**CaS (rock salt): the pressure that gives a chosen maximum zone-centre phonon frequency without LO shift**

At which pressure does the maximum zone-centre phonon frequency without LO shift of CaS (rock salt) come to 246.25 cm⁻¹? The tolerance is 1.00 cm⁻¹. Runs are done with PBEsol in Quantum ESPRESSO. The available settings are 0, 1, 2 and 4 GPa. No others can be run.

Starting point: 0 GPa. Result: 230.71 cm⁻¹. An extreme setting was used for the first run. The value it gave was too low. The search can only move one way from there. 1 GPa came next. It gave 238.64 cm⁻¹.

Drawing a straight line through the two latest runs points to about 2.0 GPa. So the next run is at 2 GPa, which gives 246.07 cm⁻¹. This lies within the tolerance. The search ends.

The runs described so far are collected in the table below, first to last.

```
pressure (GPa)  max. phonon at Γ, no LO shift (cm⁻¹)
0                                             230.71
1                                             238.64
2                                             246.07
```